## Finding the strain along [110] under uniaxial stress that gives BaCu2S2 (I4/mmm) its wanted uniaxial stress

Which strain along [110] under uniaxial stress gives BaCu2S2 (I4/mmm) a uniaxial stress of -1.169 GPa, within 0.100 GPa, is the question here, and calculations with PBEsol in GPAW 26.7.0 settle it. Only the settings -1.5, -0.75, +0.75 and +1.5 % enter the calculations, so the answer must come from among them.

At +0.75 %, the first calculation yields 0.532 GPa. The current result is too high, and more stretching needs more tensile stress. The next run therefore uses -1.5 % and yields -1.167 GPa. This meets the target of -1.169 GPa within the tolerance, so no further runs are needed.